**Finding the pressure that gives LaI3 (Cmcm) a target band gap**

This section searches for the pressure at which LaI3 (Cmcm) has a band gap of 1.44 eV, within 0.06 eV. The runs use PBE+D3(BJ) in the unnamed plane-wave code. Results are available for 0, 0.9, 2.1, 4.5, 9, 15 and 22.5 GPa, and nowhere in between.

The first run, at 0 GPa, gives 1.75 eV. Starting from an end of the range produced a value that was too high, so all remaining candidates lie on one side. Next in line is 4.5 GPa, with a result of 1.22 eV.

A linear estimate from the previous two runs gives about 2.63 GPa. Next comes 2.1 GPa, the nearest available setting, with 1.46 eV. The run at 2.1 GPa meets the target with 1.46 eV. In total, three runs were needed.